At which biaxial strain in the (010) plane does GaInSbAs (Pmm2) have an in-plane stress of 0.76 GPa? A deviation of up to 0.20 GPa is accepted. The search uses LDA calculations run in CP2K. Calculations can be performed at -1.5, -0.75, +0.75 and +1.5 % and at no other setting.

The first run is made at -1.5 %. It gives -1.74 GPa.

The current value is too low. It is known that more stretching needs more tensile stress. The next setting is chosen on that basis. The run uses +0.75 %. It gives 0.84 GPa. This lies within the tolerance. The search ends after two runs.